## Finding the right pressure for a chosen lattice parameter c in Nb3CS2 (P-3m1)

At which pressure does the lattice parameter c of Nb3CS2 (P-3m1) reach 19.4400 Å, give or take 0.0100 Å? Calculations with PBEsol in VASP 6.6.1 can answer that. Results can be obtained for 0, 3, 6, 9 and 12 GPa and nothing in between.

To begin with, a run at 0 GPa gives 19.7157 Å. Physics gives a clear hint here, since pressure usually shortens the lattice parameters. As the value so far is too high, the next step is 6 GPa, which yields 19.5675 Å. Drawing a straight line through the last two results puts the target near 11.2 GPa. We take 12 GPa, the closest setting on offer, and get 19.4350 Å. That is within the tolerance, so the search ends here after three runs.